### Screening of crystals that contain gallium by band gap

The task is to find which of 15 crystals that contain gallium has a band gap of 3.336 eV, within 0.100 eV. The band gap is calculated for one candidate at a time with PBEsol in VASP 6.6.1. From previous calculations, the following values of the mean nearest-neighbour distance are known for the candidates.

```
candidate	structure	mean nearest-neighbour distance (Å)
Al3GaInSb5	Imm2	2.6831
NbGa10Mo	R-3	2.6790
Ga4InP5	Cm	2.3688
Ga5SbAs4P2	R3	2.4108
Al6GaSbN8	Pm	1.9094
Ga3InSb4	Pmm2	2.6693
TiMn2Ga5	I4/mmm	2.5635
Ga2GeS	I-42d	2.4166
Sc2GaIn2N5	Imm2	2.2041
Ga4GeO8	C2/m	1.8563
AlGa2InO6	R3	1.9323
VGa3O7	R3m	1.7988
Ga2InSb2P	P3m1	2.5309
Cs4VGaCl12	R-3m	2.5620
AlGa5N6	P3m1	1.9307
```

Earlier results for crystals that contain gallium show that those with a larger mean nearest-neighbour distance mostly have a smaller band gap. This trend guides the choice of candidates here.

The first calculation, for Ga2InSb2P, yielded 0.000 eV. As the value is too low, the search moved to a smaller mean nearest-neighbour distance, choosing VGa3O7 (1.7988 Å). The calculation gave 3.304 eV. This identifies the crystal in question, and no further candidates were examined.